# Finding the strain along [1-100] under uniaxial stress at which Si2Ge (P-3m1) has the desired transverse strain

The aim is to find the strain along [1-100] under uniaxial stress at which the transverse strain of Si2Ge (P-3m1) comes to -0.23 %, within 0.05 %. Calculations with rSCAN in GPAW are used for this. Runs can be carried out at the following settings only: -2.4, -1.2, +1.2 and +2.4 %.

The search begins at -2.4 %, with a result of 0.49 %. As a crystal that is stretched in one direction usually shrinks across it, and the present result is too high, the setting -1.2 % lies on the appropriate side. Its run gives 0.24 %. A linear estimate through the two latest runs gives about +1.1 %. The run at the nearest setting, +1.2 %, yields -0.23 %. This is within the tolerance, and the search ends here.